At which biaxial strain in the (001) plane does the volume per atom of Mn2Fe3Ni7 (Fmmm) reach 11.57 Å³, within 0.02 Å³? We answer this with MACE-MPA-0 calculations in MACE. The choice is limited to -1, -0.5, 0, +0.5 and +1 %, the only settings at which runs can be made.

The first run, at 0 %, gives 11.41 Å³. The value is too low. Since stretching a crystal usually gives it more volume, the next setting to try is +0.5 %, which gives 11.49 Å³. A straight line through the last two runs reaches the target at about +1.00 %. The nearest available setting is +1 %, which gives 11.57 Å³. This is within the tolerance, so the search stops here.